At which pressure does the minimum direct gap of CdS (zinc blende) come to 1.926 eV, within 0.010 eV? Calculations with G0W0@PBE in VASP 6.6.1 answer this. Before these calculations, all structures had been relaxed with PBEsol. Runs are available only at the following settings: 0, 2, 4 and 8 GPa.

At 4 GPa, the starting point, the result is 2.081 eV.

That is too high. One run does not show which way to go, so a second run follows at 2 GPa. It gives 2.012 eV.

From a straight line through the two latest results, the target should be reached at roughly −0.5 GPa. At 0 GPa, the nearest setting available, the result is 1.925 eV.

This result is close enough to the target of 1.926 eV, and the search stops after three runs.